### Setting the volume per atom of Cs2Pb2Br3Cl3 (P-4m2) through the pressure

The goal is a volume per atom of 36.6 Å³ for Cs2Pb2Br3Cl3 (P-4m2), within 0.2 Å³. We look for the pressure that gives it. The runs use PBEsol in the unnamed code. There are runs at 0, 1, 2 and 4 GPa. Those are the only settings we can use.

Start with 0 GPa. The value comes out at 38.1 Å³.
Right now we are too high. From physics, pressure lowers the volume per atom. So the next run should use 2 GPa. That run gives 35.4 Å³.
Draw a straight line through the last two runs. It hits the target at about 1.1 GPa. The nearest setting we can use is 1 GPa, and it gives 36.6 Å³.
That meets the target. At 1 GPa the value is 36.6 Å³. It took three runs.